The target is an electron affinity of 4.31 eV within 0.04 eV. Candidates are 12 films with (11-20) faces that contain arsenic, calculated successively with PBE in VASP 6.6.1. Each candidate's band gap, taken from earlier calculations, is listed in the table.

| candidate | crystal structure | film | band gap (eV) |
|---|---|---|---|
| Al5B5As2N8(11-20) | – | 7 Å, As at the surface | 1.41 |
| Ga3SbAsP(11-20) | P3m1 | 6.2 Å | 0.35 |
| Al4SbAs3(11-20) | R3m | 10.4 Å | 0.58 |
| Ga5As4P(11-20) | R3m | 4.0 Å | 1.59 |
| GaCuAsBr(11-20) | R3m | 6.1 Å | 1.01 |
| Al2BAs3(11-20) | P3m1 | 7.7 Å | 0.85 |
| Ga2InBiAs2(11-20) | P3m1 | 4.3 Å | 1.21 |
| GaAuAsP(11-20) | R3m | 5.8 Å | 0.29 |
| AlInSbAs(11-20) | R3m | 8.7 Å | 0.91 |
| Al4InAs2P3(11-20) | R3m | 6.0 Å | 0.51 |
| Ga5AsP4(11-20) | R3m | 3.9 Å | 1.84 |
| Al2In3As4P(11-20) | R3m | 6.3 Å | 0.53 |

Earlier results show that films with (11-20) faces that contain arsenic with a larger band gap mostly have a smaller electron affinity. The selection follows this trend. First, Ga2InBiAs2(11-20) is calculated: 3.74 eV. Too low. A smaller band gap is needed, so Al2In3As4P(11-20) (band gap 0.53 eV) is calculated, giving 4.63 eV. A linear estimate places the target near a band gap of 0.77 eV. The closest remaining candidate, Al2BAs3(11-20) at 0.85 eV, yields 4.32 eV. This crystal is the one sought, and the search ends.